The task: among 15 crystals that contain aluminium, find one with a longitudinal speed of sound of 6.22 km/s, within 0.20 km/s. Each candidate takes a PET-MAD-S 1.6 calculation in UPET, run one after another.

Earlier calculations give the mean nearest-neighbour distance of each candidate:

| candidate | structure | mean nearest-neighbour distance (Å) |
|---|---|---|
| ScAl2InN4 | R3m | 2.1337 |
| AlGa4As3N2 | R3m | 2.1649 |
| La3AlC | Pm-3m | 2.8022 |
| AlIn2Sb2As | I-4m2 | 2.6707 |
| Al4SbAsP2 | R3m | 2.4289 |
| Al2Ga3InP3N3 | P31m | 2.0743 |
| YAl3Ga2N6 | Cm | 1.9172 |
| Al6In2As5N3 | Pm | 2.1294 |
| AlGa4P5 | Imm2 | 2.3598 |
| AlGaBN3 | P3m1 | 1.7320 |
| TiAlMo2C2 | P6_3/mmc | 2.2392 |
| Al3Pd4Sn | R3 | 2.5972 |
| AlCuO2 | P6_3/mmc | 1.8693 |
| AlN | zinc blende | 1.8925 |
| Sc4AlGa3N8 | P-4 | 1.9821 |

We can use a trend from earlier results: in crystals that contain aluminium, a larger mean nearest-neighbour distance usually comes with a lower longitudinal speed of sound.

The calculation for Al4SbAsP2, the first candidate, gives 6.01 km/s. Too low. We pick a crystal with a smaller mean nearest-neighbour distance, AlGa4P5 (2.3598 Å), and get 6.18 km/s. That is close enough to the target of 6.22 km/s, so this crystal is the answer.